Finding a wanted formation energy among crystals that contain vanadium

Among 14 crystals that contain vanadium, you look for a formation energy of −1.636 eV/atom, with a tolerance of 0.100 eV/atom. The calculations run one by one in SIESTA 5.4.2 with PBEsol.

The following table shows, for each candidate, the volume per atom that earlier calculations report.

| candidate | structure | volume per atom (Å³) |
|---|---|---|
| BiVO4 | I4_1/amd | 14.579 |
| Ca3VAs2C | P-6m2 | 21.693 |
| Ti2V2Si3Ge | Pm | 14.103 |
| TiVSi2 | Cmmm | 13.455 |
| TaNbV2Se8 | C2/m | 20.394 |
| NbV2Al | Ama2 | 14.777 |
| VRuO4 | P2_1/c | 9.094 |
| VNi2Si | Pmc2_1 | 11.413 |
| NbVO4 | I-4m2 | 11.978 |
| VOF | R-3 | 10.614 |
| VMoP2 | Imm2 | 13.641 |
| V3WO8 | C2/m | 10.183 |
| TaVTe4 | P2/m | 25.101 |
| NbVW2 | Cm | 15.529 |

Earlier results for crystals that contain vanadium show that a larger volume per atom mostly goes with a higher formation energy. We use this to choose the next candidate.

The search begins with Ti2V2Si3Ge. The calculation yields a formation energy of −0.574 eV/atom. Since the value exceeds the target, VRuO4 comes next, with a smaller volume per atom of 9.094 Å³. It gives −1.700 eV/atom. The value is close enough to −1.636 eV/atom, so this crystal is the answer.